Among 8 crystals of space group Cm, one with a band gap of 0.4 eV, within 0.1 eV, is sought. Calculations with TPSS in VASP are run one candidate at a time. The structures used here were relaxed with PBE before these calculations were made. The mean atomic mass is known for all candidates. It is listed below.

| candidate | mean atomic mass (u) |
|---|---|
| AlGa2InO6 | 37.7 |
| Y2Al3GaN6 | 34.4 |
| AlIn4BiP4 | 81.9 |
| AlIn4AsP4 | 68.5 |
| AlGaIn2N4 | 47.8 |
| AlIn4SbP4 | 73.2 |
| AlGa2InAs4 | 72.6 |
| AlB5P6 | 22.2 |

We choose candidates using a trend in earlier results for crystals of space group Cm. In these, the band gap is mostly smaller when the mean atomic mass is higher.

The first candidate is AlB5P6. Its band gap comes out at 1.0 eV.

The value exceeds the target. AlGa2InO6, whose mean atomic mass is higher at 37.7 u, is calculated next. It gives 1.8 eV.

Against the rule of thumb, AlGa2InO6 gives a value further from the target. The mean atomic mass does not tell the whole story. We continue. Since the value is too high, we move to a higher mean atomic mass. The candidate is AlIn4BiP4 (81.9 u), which gives 0.0 eV.

By a linear estimate, the target needs a mean atomic mass of about 72.1 u. Among the remaining crystals, AlGa2InAs4 is closest at 72.6 u. Its result is 0.4 eV.

This matches the target of 0.4 eV. The search stops with this crystal.